Search among 13 crystals that contain germanium for an effective hole mass of 2.510 mₑ within 0.100 mₑ, calculating one candidate at a time with r2SCAN in GPAW 26.7.0. Relaxation of the structures was done earlier, with PBEsol. The table gives the band gap of each candidate, taken from earlier calculations.

| candidate | structure | band gap (eV) |
|---|---|---|
| MgZnGeSnO6 | R3 | 3.1 |
| GeSnO4 | I-4m2 | 1.9 |
| SiGe2Sn | I-42d | 0.7 |
| ZnGeSeC | I2_12_12_1 | 0.3 |
| ZrGeO4 | I-4m2 | 3.6 |
| Sr3Ga3SiGe2H3 | R3 | 0.7 |
| GeSnS2 | Pm | 0.5 |
| SiGeO4 | Cmmm | 3.8 |
| Ge2Bi2Te5 | Cm | 0.3 |
| ZnGeN2 | R-3m | 1.2 |
| SiGe2S6 | C2 | 1.9 |
| RbGeI2Br | Cm | 0.9 |
| MgZnGe2O6 | R3 | 3.7 |

For crystals that contain germanium, earlier results link a larger band gap mostly to a larger effective hole mass, which guides the next choice.

Run 1 is Ge2Bi2Te5, with effective hole mass at 0.153 mₑ. The result is too low, so MgZnGeSnO6 follows, its band gap larger at 3.1 eV. Result 2.267 mₑ. The last two results, joined by a straight line, reach the target at a band gap of approximately 3.4 eV. The next candidate is therefore ZrGeO4 (3.6 eV), giving 5.319 mₑ. For the wanted crystal, the search rule and the results so far give a band gap between 3.1 eV and 3.6 eV. All untried candidates lie outside this range, so the search ends without a match. MgZnGeSnO6 came closest, at 2.267 mₑ.